Finding a crystal with a given mean nearest-neighbour distance among crystals of space group Cm

We have 14 crystals of space group Cm. We look for one with a mean nearest-neighbour distance of 2.69 Å, within 0.03 Å. Each candidate is calculated separately with PBE+D4, using CP2K.

For every candidate we already know the mean atomic mass. The table gives it.

```
candidate      mean atomic mass (u)
In3SbAs2                     102.68
Al3SbAsP                      51.43
In3SbAsP                      95.35
BiSb3Te2Se2S2                105.15
Cu2AuAsSeS3                   71.77
In2SbAs                      106.58
SiC                           20.05
ZnCd3Te2SeS                   96.11
MgZnSe2                       61.91
In2B5Sb5P2                    68.17
Al2Ga2As3P                    56.14
Al3SbAs2                      58.76
Bi3SbTe6                     151.43
Ga7InAs7P                     72.39
```

Among crystals of space group Cm, a higher mean atomic mass mostly goes with a larger mean nearest-neighbour distance. This is known from earlier results, and it guides our choice. We start with ZnCd3Te2SeS. The result is 2.54 Å. The value falls short of the target. Next is In2SbAs, with a higher mean atomic mass, namely 106.58 u. The calculation gives 2.70 Å. This crystal is the one we were looking for.